The question is which pressure gives Sr2HfTiO6 (P4/mmm) a lattice parameter a of 5.6368 Å, within 0.0060 Å. It was answered by calculations with PBE in SIESTA. Calculations are available only at the following settings: 0, 3, 6, 9 and 12 GPa.

Starting from 9 GPa, the first result is 5.6108 Å. The value so far is too low. Since pressure usually shortens the lattice parameters, the next setting to try is 6 GPa, which gives 5.6384 Å.

The search is finished: the result lies within the tolerance, reached in two runs. Interpolation between the runs gives about 6.17 GPa as the setting for exactly 5.6368 Å.